For Si (diamond), we search for the biaxial strain in the (001) plane that brings the volume per atom to 19.62 Å³, allowing a deviation of 0.03 Å³. All runs use PET-OMAD-S in UPET 0.3.1. Only the following settings are available for runs: -3, -2, -1 and 0 %.

The first run, at -1 %, gives 19.83 Å³.

Our current result is too high. We know that stretching a crystal usually gives it more volume, and this tells us to move to -2 %. There the value is 19.60 Å³. This result is close enough to the target of 19.62 Å³, and we stop here after two runs.